**Finding the biaxial strain in the (0001) plane that gives YSc2In2N5 (R-3m) the wanted minimum direct gap**

At what biaxial strain in the (0001) plane does the minimum direct gap of YSc2In2N5 (R-3m) come to 1.792 eV, within 0.006 eV? This is settled by calculations with VASP using PBE. Because runs can be performed only at -1.5, -1, -0.5 and 0 %, the discussion that follows is confined to these settings.

The first run, at 0 %, gives 1.827 eV. A value that is too high at the very end of the range leaves only the settings on one side to be tried, and the search accordingly moved to -0.5 %, where the result was 1.791 eV. This meets the target: at -0.5 % the result is 1.791 eV, reached after two runs.